We look for the biaxial strain in the (100) plane at which Cd4Te3Se (Cm) has a volume per atom of 33.8 Å³. A difference of 0.1 Å³ is allowed. The runs use PBE in GPAW 26.7.0. The choice is limited to -2.4, -1.2, 0, +1.2 and +2.4 %. A run at a setting in between is not possible.

The first run, at 0 %, gives 34.3 Å³.

The last run gives a value that is too high. The next setting follows from the fact that stretching a crystal usually gives it more volume. It is -1.2 %, and it gives 33.7 Å³.

The value matches 33.8 Å³ within the tolerance, and no further run is needed.

An interpolation between the runs puts exactly 33.8 Å³ at about -1.00 %.